## Search over share of Ge replaced by Sn for a target volume per atom of Si3Ge3N8 (Cc)

Which share of Ge replaced by Sn gives Si3Ge3N8 (Cc) a volume per atom of 12.9 Å³, within 0.1 Å³? Runs with HSE06 in the unnamed code settle it. Only 0, 33.3, 66.7, 83.3 and 100 % are available as settings for the runs.

A first calculation at 66.7 % yields 12.6 Å³. The value is too low, and with only one run the direction is open, so a second run is made at 33.3 %. Result: 12.0 Å³.

A straight line through the last two results points to roughly 83 %. We take 83.3 %, the nearest setting available, and get 12.9 Å³. The result is close enough to 12.9 Å³, and the search ends here.